# Selecting among crystals that contain magnesium by longitudinal speed of sound

Which of 9 crystals that contain magnesium has a longitudinal speed of sound of 2.28 km/s, within 0.10 km/s? The longitudinal speed of sound is calculated with SevenNet-0 in SevenNet, one candidate at a time.

The following values of mean nearest-neighbour distance come from earlier calculations on the candidates.

| candidate | mean nearest-neighbour distance (Å) |
|---|---|
| MgCdSe2 (P-4m2) | 2.62 |
| Mg3P2 (P-3m1) | 2.59 |
| MgCd4O5 (Cm) | 2.14 |
| MgHgBi (P4/nmm) | 3.01 |
| Mg3CdO4 (P2/m) | 2.17 |
| Mg4Se3S (P-43m) | 2.53 |
| MgZnSn2As4 (Ama2) | 2.54 |
| MgZrCdGeO6 (R3) | 1.99 |
| CaMg7O2F12 (Pm) | 2.03 |

Among crystals that contain magnesium, a larger mean nearest-neighbour distance has mostly gone with a lower longitudinal speed of sound in earlier results. The search uses this to pick the next candidate. MgCdSe2 comes first and gives a longitudinal speed of sound of 3.91 km/s. The target lies below this value, so MgHgBi, at a larger mean nearest-neighbour distance of 3.01 Å, is calculated next: 2.23 km/s. The crystal matches the target of 2.28 km/s. The search ends after two runs.